## AlP (NiAs type): finding the biaxial strain in the (0001) plane that gives a target volume per atom

This section finds the biaxial strain in the (0001) plane that gives AlP (NiAs type) a volume per atom of 16.576 Å³, within 0.020 Å³. All runs used PBE as implemented in SIESTA. Only -0.5, 0, +0.5 and +1 % are available as settings for the runs.

A first calculation at 0 % yields 16.354 Å³. The current result is too low. Because stretching a crystal usually gives it more volume, the search moved to +0.5 %, which gave 16.465 Å³. The linear estimate is +1.00 %. The nearest setting we can use is +1 %. It gives 16.570 Å³. The target was 16.576 Å³, and this result is within the tolerance. The search ended after three runs.